Search for the pressure that brings the lattice parameter b of TaPtS4 (P2/m) to 3.491 Å, within 0.001 Å, using PBE+D3(BJ) calculations in VASP 6.6.1. We are restricted to 0, 0.5, 1 and 1.5 GPa. Any other setting cannot be run.

At 1.5 GPa the result is 3.479 Å.

As the value is too low and pressure usually shortens the lattice parameters, the search moves to 0.5 GPa. This gives 3.490 Å.

That meets the target of 3.491 Å within tolerance. No further runs needed.